**Determination of the biaxial strain in the (0001) plane at which TaB2 (P6/mmm) reaches a specified mean nearest-neighbour distance**

The question addressed here is what biaxial strain in the (0001) plane gives TaB2 (P6/mmm) a mean nearest-neighbour distance of 2.030 Å, within 0.001 Å. It is answered by a sequence of PET-OMat-S calculations in UPET. Calculations are available only at the following settings: -0.75, 0, +0.75 and +1.5 %.

The search begins at 0 %, where the result is 2.009 Å. So far the result is too low. It is known that stretching a crystal usually moves its atoms apart. The search therefore moves to +1.5 %, which yields 2.029 Å. This value meets the target of 2.030 Å within the tolerance, which concludes the search.